## Locating a required shear modulus among crystals that contain tungsten

Find, among 9 crystals that contain tungsten, one with a shear modulus of 134 GPa within 3 GPa. Each candidate is calculated in turn with PET-OMat-S in UPET 0.3.1.

Start from formation energy, known for each candidate from earlier calculations.

```
candidate	formation energy (eV/atom)
Zr2WMo3N6 (P3m1)	-0.7038
WMoSi2Ge2 (P4mm)	-0.1852
FeWB8 (C2/m)	-0.0881
ZrTi2WN4 (P2/m)	-1.3121
W3MoSi8 (P2/m)	-0.3711
W4Mo3 (C2/m)	-0.0090
NiW (P4/mmm)	0.0752
WMo3 (Cmme)	-0.0012
Zr2Nb2WC5 (R-3m)	-0.5388
```

For crystals that contain tungsten, earlier results show that those with a higher formation energy mostly have a lower shear modulus, so the choice follows formation energy.

First, W3MoSi8. Its shear modulus comes out as 159 GPa. To bring the value down, we choose a higher formation energy. W4Mo3 has -0.0090 eV/atom and gives 132 GPa. This is the crystal sought, found after two runs.